Matching a specified shear modulus among crystals of space group R3

Objective: identify which of 14 crystals of space group R3 has a shear modulus of 29 GPa, within 2 GPa. The shear modulus is calculated for one candidate at a time with SevenNet-l3i5+D3(BJ) in SevenNet. Table: mean nearest-neighbour distance of each candidate, taken from earlier calculations.

```
candidate      mean nearest-neighbour distance (Å)
AlGaBi2O6                                     2.01
Y2AlGa3In2O12                                 2.03
Zn2GeSnO6                                     1.95
ScAlGa2S6                                     2.40
LaY2ScO6                                      2.18
LiTaNbAgO6                                    1.99
MgZn5O6                                       1.98
Y2ScInO6                                      2.13
ScGa2InO6                                     1.98
MgCdGe2O6                                     1.94
Y3SbO6                                        2.23
MgTi2NiO6                                     1.91
HfZn2GeO6                                     1.95
Sc3SbO6                                       2.09
```

For crystals of space group R3, earlier results indicate that mean nearest-neighbour distance and shear modulus mostly move in opposite directions: a larger mean nearest-neighbour distance goes with a lower shear modulus. This relation is used to select candidates.

Starting with Y2ScInO6, the calculation yields a shear modulus of 61 GPa. To lower the result, Y3SbO6 is chosen, whose mean nearest-neighbour distance is larger (2.23 Å). Its value is 40 GPa. Since the value exceeds the target, the search moves to a larger mean nearest-neighbour distance. ScAlGa2S6, at 2.40 Å, gives 28 GPa. The result agrees with the target of 29 GPa within the tolerance. This crystal is therefore the one sought, found after three runs.